Screening of crystals of space group I4/mmm for a specified density

Among 13 crystals of space group I4/mmm, a crystal with a density of 6.938 g/cm³, within 0.300 g/cm³, was sought by calculating the density of one candidate after another with MACE-MPA-0 in MACE.

The candidates are listed below together with their known mean atomic masses.

```
candidate,mean atomic mass (u)
RuMo4,96.97
Hf2Mo3N5,71.49
K5Sr2As3,59.55
Ba8P4H2O,82.70
CaMn2Ga2,57.88
Ce2TeO2,87.97
Sc2SeO2,40.18
Ti3Mo2N5,40.55
HfNb3N4,64.15
NaYBi,106.96
Hf2TaC3,95.66
Ca2CrO4,28.02
Zr2N2O,45.29
```

For crystals of space group I4/mmm, earlier calculations indicate that the density is mostly higher where the mean atomic mass is higher. The search made use of this.

Starting with K5Sr2As3, the calculation gives a density of 2.758 g/cm³. The value being too low, the search turns to RuMo4, which has a higher mean atomic mass (96.97 u). Its calculated value is 10.282 g/cm³. Drawing a straight line through the last two points suggests a mean atomic mass of roughly 80.34 u, and Ba8P4H2O, at 82.70 u, is the closest candidate left. Its value is 4.541 g/cm³. The straight line connecting the two most recent results reaches the target at a mean atomic mass of about 88.66 u, so Ce2TeO2, with 87.97 u, is calculated next. It gives 6.947 g/cm³. This crystal is therefore the one that was sought, and the search ended there.